At what share of P replaced by Sb does the bulk modulus of ZnGeP2 (I-42d) reach 48.9 GPa, to within 2.0 GPa? We answer this with PET-OMat-S calculations in UPET. Calculations are available only at 0, 25, 50, 75 and 100 %, so the answer has to be one of these settings.

The search opens with a run at 50 %, which gives 54.8 GPa.

We are above the target, but one result is not enough to fix the direction. A run at 25 % gives 62.8 GPa.

A straight line through the last two runs reaches the target at about 68 %. The nearest available setting is 75 %, which gives 50.1 GPa.

Since this is within the tolerance of the target value, the search is complete after three runs.